To find a crystal among 11 crystals that contain bromine whose density equals 3.7 g/cm³ within 0.1 g/cm³, we calculated the density candidate by candidate using r2SCAN in VASP. The mean atomic mass of each candidate is already known and is listed in the following table.

```
candidate,structure,mean atomic mass (u)
Cd2Ge2Br3N3,R3,65.18
NaBr,P6_3/mmc,51.45
CsCdBrCl2,P4/mmm,79.22
RbBr,rock salt,82.69
K2GeBr6,P4/mnc,70.03
Sr2IBr2Cl,P3m1,82.90
CsCdBr2Cl,P4/mmm,88.12
Ag2SnBr6,Fm-3m,90.43
Ca6P3Br2Cl,P31m,44.05
RbCdBr3,cubic perovskite,87.52
Al4Br7,R-3m,60.66
```

Among crystals that contain bromine, earlier results indicate that a higher mean atomic mass is mostly accompanied by a higher density. This relation was used to select the next candidate.

We began with CsCdBr2Cl, for which the calculation yields 4.5 g/cm³. As the value lies above the target, the search continued with CsCdBrCl2, which has a lower mean atomic mass of 79.22 u and gives 4.3 g/cm³. A straight line through the last two results puts the target at a mean atomic mass of about 52.52 u. Of those left, NaBr comes nearest (51.45 u), and it gives 2.7 g/cm³. Going by a linear estimate through the last two results, the target lies at a mean atomic mass near 68.81 u. Among the remaining crystals, K2GeBr6 is closest with 70.03 u, and it gives 3.7 g/cm³. Its value matches the target of 3.7 g/cm³ within the tolerance, so this is the crystal that was sought.